## Screening crystals that contain scandium by band gap

Target: a band gap of 0.825 eV, give or take 0.050 eV. Candidates: 14 crystals that contain scandium. Method: LDA (VWN) in FLEUR, one crystal per run. The crystal structures were relaxed beforehand with PBE, a different method from the one used here.

The mean atomic mass is known for all candidates. Here it is:

| candidate | structure | mean atomic mass (u) |
|---|---|---|
| ScInCdC2 | P-4m2 | 59 |
| Sc3GaN4 | P4/mmm | 33 |
| Sc5Ru3 | P6_3/mcm | 66 |
| Sc5Pb3 | P6_3/mcm | 106 |
| Sc3InN4 | R-3m | 38 |
| ScAuSn | half-Heusler | 120 |
| Sc2GaInN4 | Pmmm | 41 |
| YScAlN3 | P3m1 | 34 |
| ScAlO3 | I4/mcm | 24 |
| GdScSb4 | Amm2 | 115 |
| ScAlN2 | Pmmn | 25 |
| Sc3Ga2N5 | C2/m | 34 |
| Sc3In2N5 | C2/m | 43 |
| ScAlIn2N4 | P-42m | 45 |

Among crystals that contain scandium, a higher mean atomic mass has mostly gone with a smaller band gap in earlier results, so the search uses that.

The first run, for Sc5Pb3, gives 0.000 eV. The result is below the target, so we move to a lower mean atomic mass. Sc5Ru3 has 66 u and gives 0.000 eV. Since that is too low, we pick a crystal with a lower mean atomic mass, namely Sc3GaN4 at 33 u. It gives 0.171 eV. Below target. Next is ScAlO3, with a lower mean atomic mass of 24 u. Result: 2.722 eV. The result is above the target, so we move to a higher mean atomic mass. ScAlN2 has 25 u and gives 0.808 eV. This crystal meets the condition, and the search ends here.